Here we search for the shear strain between [100] and [001] that gives Si3Sn (P-4m2) a band gap of 0.336 eV, within 0.010 eV, using MS2 in VASP 6.6.1. Only the settings 0, +1.8, +3.6 and +5.4 % are available for runs.

The search begins at 0 %, which gives 0.574 eV.
The first result, taken at an end of the range, was too high. That leaves settings on one side only, so we go on with +1.8 %, which yields 0.538 eV.
That step went the right way but not far enough, so we go on to +3.6 %. It gives 0.451 eV.
A linear estimate from the last two runs points to about +6.0 %, so we run at +5.4 %, the closest setting, and get 0.343 eV.
This meets the target within the tolerance, and the search ends.